The question addressed here is which of 10 crystals of space group P3m1 reaches a volume per atom of 22.4 Å³, allowing a deviation of 0.4 Å³. Candidates were calculated singly with r2SCAN+D3(BJ) in the unnamed plane-wave code.

The known mean atomic masses of the candidates are as follows.

```
candidate,mean atomic mass (u)
Ga3AsP2,57.67
HfSn2SeS5,72.80
AlB5PN5,15.17
NbMoSeS3,60.67
Y2Bi2PCl,110.37
ZrSn2SeS5,63.10
PdTeSe,104.33
TiSn2SeS5,58.28
ScGaTe3,99.50
PtTeSe,133.88
```

For crystals of space group P3m1, earlier results indicate that the volume per atom is mostly larger where the mean atomic mass is higher. The choice of candidates follows this tendency.

The value obtained for Y2Bi2PCl, the starting candidate, is 28.9 Å³. As the result exceeds the target, the search moves to a lower mean atomic mass. The next candidate, HfSn2SeS5 (72.80 u), yields 23.3 Å³. The last two results define a straight line. It reaches the target at a mean atomic mass of about 66.76 u. Among those left, ZrSn2SeS5 is closest, at 63.10 u, and gives 23.4 Å³. Against the rule of thumb, ZrSn2SeS5 takes the result further from the target. This indicates that the mean atomic mass does not account for everything, and the search is continued. The next candidate is TiSn2SeS5, selected for its lower mean atomic mass of 58.28 u, since the previous value was too high. Its result is 22.3 Å³. The result falls within the tolerance, so this crystal is the one that was looked for, and the search ends after four runs.